# Adjusting the share of N replaced by C to reach a required density of states near the Fermi level of Ca2N (R-3m)

The question is at which share of N replaced by C the density of states near the Fermi level of Ca2N (R-3m) reaches 0.363 states/eV per atom, within 0.004 states/eV per atom. This is answered by calculations with optB88-vdW in CP2K. Runs can only be performed at the following settings: 0, 8.33, 14.29 and 25 %.

The first run, at 0 %, gives 0.310 states/eV per atom. A result that is too low at the edge of the range leaves only one direction open. Accordingly, 8.33 % was chosen next, giving 0.354 states/eV per atom. Moving in the same direction, a run at 25 % was made, since the last step did not go far enough. It yields 0.420 states/eV per atom. The target lies between the results at 8.33 % and 25 %, so 14.29 % is tried next. It gives 0.376 states/eV per atom. No setting was found that meets the tolerance. The target of 0.363 states/eV per atom lies between the results for the neighbouring settings 8.33 % and 14.29 %, but neither result falls within tolerance. The closest is 8.33 %, with 0.354 states/eV per atom. A straight line between the two results reaches the target at about 10.8 %.